The goal is a density of 20.55 g/cm³ for Re (hcp), with a tolerance of 0.09 g/cm³, and the setting we vary is the biaxial strain in the (10-10) plane. Each run is a PET-MAD-S 1.6 calculation in UPET 0.3.1. Runs exist for -3, -1.5, 0, +1.5 and +3 %. Those are the only settings we can pick from.

So first we try 0 %. That gives 20.99 g/cm³.

The current value is too high. It is known that stretching a crystal usually lowers its density. Following that, the next setting is +1.5 %, with a result of 20.57 g/cm³.

This result is within the tolerance, which ends the search.